This section looks for the share of Nb replaced by Zr at which the lattice parameter a of NbAs (I4_1md) comes to 3.507 Å (to within 0.002 Å). The calculations use PBE in Quantum ESPRESSO. Calculations can be run only at the following settings: 0, 5.56, 10 and 25 %.

We begin at 0 %, which gives 3.477 Å. With the first run already at an end of the range and its value too low, there was just one direction left to go. Moving that way to 5.56 % gave 3.482 Å.

Moving in the same direction, since the last step did not go far enough, we try 10 % and obtain 3.491 Å. Drawing a straight line through the last two results, we expect the target at about 17.9 %. The nearest setting we can use is 25 %. It gives 3.507 Å. The value lies inside the tolerance, so the search finishes with four runs.